**Which of the crystals of space group P2_1/m has the wanted band gap**

The task is to find, among 11 crystals of space group P2_1/m, a crystal with a band gap of 1.335 eV. The tolerance is 0.200 eV. The calculations use LDA in VASP, one candidate at a time. All structures had already been relaxed with PBEsol. This is a different method from the one used for the values.

We know the mean atomic mass of each candidate in advance. The table shows these values.

```
candidate  mean atomic mass (u)
Si2GeN4                    26.4
ZrInAgTe3                 116.1
ZrHfO4                     55.6
InAu3BiSb                 172.7
HfTiO4                     48.4
Zr2TiN3                    45.4
SrSO3                      33.5
GeSO3                      30.5
PdPtGe2                   111.7
HfSnO4                     60.2
TiMo2                      79.9
```

Within crystals of space group P2_1/m, crystals with a higher mean atomic mass mostly show a smaller band gap. This comes from earlier results. It guides which candidate we try.

The first candidate is Si2GeN4. Its band gap comes out at 3.641 eV. The value is too high. We therefore choose a crystal with a higher mean atomic mass. That crystal is TiMo2, with 79.9 u. It gives 0.000 eV. Drawing a straight line through the two latest results gives a mean atomic mass of about 60.3 u. The nearest candidate left is HfSnO4, with a mean atomic mass of 60.2 u. Its result is 2.703 eV. The guiding rule and the results so far point to a mean atomic mass between 60.2 u and 79.9 u. Among the untried candidates, none falls in this interval. The search therefore ends here. Of all the results, TiMo2's value of 0.000 eV came closest.